Among 10 crystals with the cubic perovskite structure, I look for one with an effective electron mass of 0.500 mₑ, within 0.020 mₑ, calculating one candidate at a time with SCAN in VASP 6.6.1. Here is the minimum direct gap for each candidate, as known from earlier calculations.

| candidate | minimum direct gap (eV) |
|---|---|
| CsGeBr3 | 0.63 |
| HfPbO3 | 2.80 |
| CsCdBr3 | 1.70 |
| BaZrO3 | 3.92 |
| CsGeI3 | 0.48 |
| PbZrO3 | 2.74 |
| CsGeCl3 | 0.96 |
| SrZrO3 | 4.20 |
| CsPbCl3 | 2.30 |
| TiGeO3 | 2.43 |

Among crystals with the cubic perovskite structure, a larger minimum direct gap mostly goes with a larger effective electron mass, according to earlier results. That guides which candidate I try. First comes CsGeCl3. Its effective electron mass is 0.166 mₑ. That is too low, so I take a crystal with a larger minimum direct gap next: BaZrO3, whose minimum direct gap is 3.92 eV. It gives 0.503 mₑ. That is within the tolerance, so this is the crystal the search was for.